The task is to find the biaxial strain in the (110) plane at which the maximum zone-centre phonon frequency without LO shift of AlN (zinc blende) reaches 667.4 cm⁻¹, within 2.0 cm⁻¹. PBE calculations in VASP provide the answer. The available runs cover -1.6, -0.8, 0, +0.8 and +1.6 % and no settings in between.

Starting at 0 %, the result is 636.8 cm⁻¹. Too low. Since one point does not fix the direction, a second run at -1.6 % follows and yields 668.5 cm⁻¹. This is close enough to 667.4 cm⁻¹ to meet the tolerance, so no further runs follow.